The question: at which biaxial strain in the (0001) plane does the minimum direct gap of WMoSe3S (P3m1) reach 1.24 eV, within 0.02 eV? We answer it with PBE+D3(BJ) calculations in VASP. Only -2, -1, 0, +1 and +2 % can be used as settings.

We start at 0 %. The result is 1.49 eV.
This is too high. One run does not show which way to go. So a second run is made at +2 %. It gives 1.25 eV.
Result: +2 %, with 1.25 eV. That meets the target. Runs used: two runs.